# Search among crystals that contain sulfur for a crystal with a given band gap

I want to find, among 16 crystals that contain sulfur, one with a band gap of 4.21 eV, within 0.08 eV. I compute the candidates one after another with r2SCAN0 in VASP 6.6.1. Before these calculations, I had relaxed the crystal structures with HSE06.

The table lists the known mean atomic mass of each candidate.

| candidate | structure | mean atomic mass (u) |
|---|---|---|
| GaCuS2 | I-42d | 49.35 |
| Cu2ZnSnS4 | I-4 | 54.93 |
| ZnAg2SnS4 | I-42m | 66.01 |
| CdPb5S6 | C2/m | 111.73 |
| Zn3Hg2Se4S | R3m | 94.53 |
| Na2TiZnSe3S | Cm | 53.52 |
| AlGaTeS2 | Imm2 | 57.69 |
| Zn3Cd2Se4S | R3m | 76.89 |
| AlGaTeS2 | P4_3 | 57.69 |
| CdCu2SnS4 | I-4 | 60.81 |
| AlGaTeS2 | Pmm2 | 57.69 |
| Na2ZnSnSe3S | Cm | 62.38 |
| ZnCdCu4Sn2S8 | C2 | 57.87 |
| Na4TiZn2SnSe6S2 | Cm | 57.95 |
| AlGaTeS2 | Cc | 57.69 |
| Mg5CdS6 | C2/m | 35.52 |

In earlier results for crystals that contain sulfur, the ones with a higher mean atomic mass have mostly shown a smaller band gap. This guides which candidate I try next.

For the first candidate, AlGaTeS2 (Pmm2), the result is 4.12 eV. The value is below the target. I move to Cu2ZnSnS4, whose mean atomic mass is lower (54.93 u), and obtain 2.35 eV. The result for Cu2ZnSnS4 moved away from the target, against the rule of thumb. The mean atomic mass is clearly not all that counts. I continue the search. Since the result falls short of the target, I choose Mg5CdS6, with a lower mean atomic mass of 35.52 u. It yields 4.17 eV. This crystal is the one I was looking for, so the search ends here.